### Crystals that contain molybdenum with a given formation energy

This entry searches 10 crystals that contain molybdenum for a formation energy of -0.388 eV/atom within 0.080 eV/atom. Each candidate is calculated in turn with optB88-vdW in SIESTA 5.4.2. The following values of mean nearest-neighbour distance come from earlier calculations on the candidates.

| candidate | structure | mean nearest-neighbour distance (Å) |
|---|---|---|
| TiMoSi2 | P2_1/m | 2.533 |
| Nb3MoSi8 | P2/m | 2.686 |
| WMo | CsCl type | 2.752 |
| Zr2HfMoC2N2 | Cm | 2.255 |
| NbMoO5 | I4mm | 1.882 |
| VMoO5 | I4mm | 1.817 |
| ReWMoO9 | P3m1 | 1.889 |
| MoN | WC type | 2.195 |
| WMoS4 | R3m | 2.433 |
| MoSnS4 | P-6m2 | 2.544 |

In earlier results for crystals that contain molybdenum, those whose mean nearest-neighbour distance is larger mostly have a higher formation energy. The selection follows this rule, restricted to crystals that contain molybdenum.

A first calculation for NbMoO5 yields -2.357 eV/atom. Below target, so a larger mean nearest-neighbour distance is needed. Nb3MoSi8, at 2.686 Å, gives -0.321 eV/atom. Nb3MoSi8 comes out at -0.321 eV/atom, within tolerance, and the search ends after two runs.